Choice of share of As replaced by P for a target Young's modulus in InAs (zinc blende)

For InAs (zinc blende), the Young's modulus is to be brought to 55.8 GPa, within 2.0 GPa, by choice of share of As replaced by P. Each run is a calculation with SevenNet-l3i5 in SevenNet 0.13.0. Only the following settings are available for calculation: 0, 25, 50, 75 and 100 %.

A first calculation at 25 % returns 61.9 GPa.
Too high, direction unknown. Second run at 50 %: 68.0 GPa.
The last step went the wrong way, so the next run is at 0 %, on the other side. It gives 55.9 GPa.
With 55.9 GPa at 0 %, the condition is fulfilled after three runs.

The table below collects every run described so far, in the sequence in which they were performed.

```
share replaced (%)  Young's modulus (GPa)
25                                   61.9
50                                   68.0
0                                    55.9
```